At which strain along [1-100] under uniaxial stress does BN (P6_3/mmc) reach a band gap of 4.88 eV, within 0.01 eV? We determine this by HSE06@PBE calculations with GPAW 26.7.0. Before these calculations, all structures were relaxed with rev-vdW-DF2. Each run must use one of the settings -3, -1.5, 0, +1.5 and +3 %. Other settings are not available.

We start at +3 % and obtain 4.68 eV. We started at the edge of the range of settings, and the value obtained there falls short of the target. This leaves only one side open. The second step therefore takes 0 %, and the calculation returns 4.80 eV.

A straight line through the two latest points gives about −2.0 %. We run the nearest available setting, −1.5 %, and get 4.85 eV. The last two runs, joined by a straight line, point to roughly −2.4 %. At −3 %, the nearest setting available, the result is 4.88 eV. Since this value is within the tolerance, we stop here, after four runs.